# Searching among crystals that contain arsenic for a given band gap

The aim is to identify, among 12 crystals that contain arsenic, one with a band gap of 1.46 eV within 0.07 eV, and to this end the candidates are calculated one at a time with B3LYP in PySCF. Before these calculations were carried out, the crystal structures had been relaxed with a different method, PBEsol. The mean atomic mass of each candidate is already known and is listed in the table below.

\begin{tabular}{lrr}
\hline
candidate & structure & mean atomic mass (u) \\
\hline
CdAs2 & I4\_122 & 87.4 \\
AlGa2As3 & P3m1 & 65.2 \\
GaAs & wurtzite & 72.3 \\
Ga2InAs3 & P3m1 & 79.8 \\
Al2InAs2P & I-4m2 & 58.3 \\
Al3SbAs2 & P3m1 & 58.8 \\
AlIn2As3 & P3m1 & 80.2 \\
Ga3SbAsP & P3m1 & 72.8 \\
Ga2AsP & P-4m2 & 61.3 \\
GaInAs2 & P-4m2 & 83.6 \\
AlIn3As4 & I-42m & 83.9 \\
Al2AsP & P-4m2 & 40.0 \\
\hline
\end{tabular}

Among crystals that contain arsenic, a higher mean atomic mass has mostly gone together with a smaller band gap in earlier results, which provides a guide for the search. The first candidate is Al2AsP, and its band gap is calculated to be 2.76 eV. The result lies above the target, so the next candidate should have a higher mean atomic mass. This is AlGa2As3, whose mean atomic mass is 65.2 u, and it yields 1.89 eV. The last two results, joined by a straight line, point to a mean atomic mass of about 77.7 u. The search therefore continues with Ga2InAs3, whose mean atomic mass of 79.8 u is the closest among those left, and obtains 0.81 eV. Drawing a straight line through the two most recent results places the target near a mean atomic mass of 71.0 u, so GaAs, the closest of those left at 72.3 u, is calculated next and yields 1.46 eV. This crystal is therefore the one that was sought, and the search ends here.